### Screening crystals of space group R-3m for a target maximum zone-centre phonon frequency without LO shift

The search covers 14 crystals of space group R-3m, with the goal of a maximum zone-centre phonon frequency without LO shift of 198 cm⁻¹ within 20 cm⁻¹. One candidate at a time is calculated with MACE-MPA-0, run in MACE. The mean atomic mass of each candidate is known beforehand and appears in the table below.

| candidate | mean atomic mass (u) |
|---|---|
| CdPb3Te4 | 155.6 |
| Co3Pd | 70.8 |
| LiAg7O4 | 68.8 |
| TaNbIn2Fe4 | 90.9 |
| InCuO2 | 52.6 |
| Co2Au3 | 141.8 |
| NbMo3 | 95.2 |
| Al2Fe3Mo3 | 63.7 |
| Zr3NbC2N2 | 52.3 |
| YIn3N4 | 61.2 |
| YZrN2 | 52.0 |
| Ni4Pd | 68.2 |
| KSbO2 | 48.2 |
| LuSiO | 73.0 |

Earlier results for crystals of space group R-3m show that those with a higher mean atomic mass mostly have a lower maximum zone-centre phonon frequency without LO shift. This trend guides the choice of the next candidate.

We begin with YZrN2, for which the calculation gives 497 cm⁻¹. The result lies above the target, so the next choice is TaNbIn2Fe4, with a higher mean atomic mass of 90.9 u. This gives 223 cm⁻¹. Joining the last two results with a straight line points to a mean atomic mass of about 94.4 u. Among those still untried, NbMo3 (95.2 u) is nearest, and its result is 244 cm⁻¹. The result for NbMo3 moved away from the target, contrary to the rule of thumb, so the mean atomic mass is evidently not all that counts. The search continues. As the result exceeds the target, we turn to a crystal with a higher mean atomic mass, namely Co2Au3 (141.8 u), which yields 197 cm⁻¹. That value is close enough to the target of 198 cm⁻¹, so this crystal is the one sought.